Finding the biaxial strain in the (11-20) plane that gives TiSiC2 (P3m1) a chosen density

At what biaxial strain in the (11-20) plane does the density of TiSiC2 (P3m1) reach 3.51 g/cm³, to within 0.01 g/cm³? We answer this with calculations using PBEsol in CP2K 2026.2. The choice is restricted to -0.8, 0, +0.8 and +1.6 %, since these are the only settings at which a run can be made.

The search opens with a run at -0.8 %, which gives 3.62 g/cm³. So far the value is too high. Physics gives a clear hint here: stretching a crystal usually lowers its density. Following that hint, we move to 0 % and obtain 3.58 g/cm³.

A straight line through the last two runs reaches the target at about +1.40 %. The nearest setting available is +1.6 %, which gives 3.51 g/cm³. That is close enough to the target of 3.51 g/cm³, so we stop.